The question is which of 9 films with (100) faces has an electron affinity of 4.383 eV, within 0.080 eV. The electron affinity is calculated for one candidate at a time with PBEsol in Quantum ESPRESSO.

Here is the band gap for each candidate, taken from earlier calculations:

| candidate | crystal structure | film | band gap (eV) |
|---|---|---|---|
| MgZn2O3(100) | C2 | 9.7 Å | 1.7 |
| GaInSb2(100) | Pmn2_1 | 6.7 Å | 0.5 |
| KHF2(100) | I4/mcm | 5.6 Å | 7.0 |
| SrTiO3(100) | I4/mcm | 5.5 Å | 3.2 |
| Y2Si3N4O3(100) | P-42_1m | 11.4 Å | 1.6 |
| GaInO3(100) | C2/m | 6.4 Å | 2.0 |
| Cd5Se4S(100) | Immm | 3.9 Å | 1.5 |
| Te5Se(100) | C2 | 11.8 Å | 0.6 |
| TaNbO5(100) | Pmn2_1 | 7.7 Å | 2.5 |

In films with (100) faces, the band gap and electron affinity have tended to move in opposite directions in earlier results: a larger band gap mostly means a smaller electron affinity. That guides the search. For the first calculation I took SrTiO3(100). The result is 2.392 eV. Too low, so the next choice is GaInSb2(100), whose band gap is smaller at 0.5 eV. The result is 4.382 eV. This crystal matches the target within tolerance, which ends the search.